Calculations with WC in FLEUR were used to find the biaxial strain in the (001) plane that brings the minimum direct gap of SrTiO3 (cubic perovskite) to 2.046 eV within 0.005 eV. The structures used in these calculations had previously been relaxed with PBE. Within this data set, the setting takes the values 0, +0.8, +1.6 and +2.4 % only.

The first run, at +1.6 %, gives 2.078 eV.

The value is too high. To determine the direction of change, a second run at +0.8 % was made, which gives 2.109 eV.

The last two results, connected by a straight line, meet the target at about +2.43 %. At +2.4 %, the closest available setting, the result is 2.045 eV.

The deviation from the target of 2.046 eV is within the tolerance, and the search ends after three runs.